# Tuning the volume per atom of Sb (R-3m) by biaxial strain in the (0001) plane

Which biaxial strain in the (0001) plane gives Sb (R-3m) a volume per atom of 30.4 Å³, within 0.1 Å³? Runs with PBEsol in the unnamed code are used to find it. Runs are available only at -1, 0, +1 and +2 %.

Run one is at 0 % and gives 29.8 Å³. The last result was too low. The next setting was chosen on the side indicated by a known effect. That effect is that stretching a crystal usually gives it more volume. With +1 %, the value is 30.1 Å³.

A linear estimate from the last two runs puts the target near +2.0 %. The closest setting is +2 %, which gives 30.4 Å³. The target of 30.4 Å³ is reached within the tolerance. The search ends here after three runs.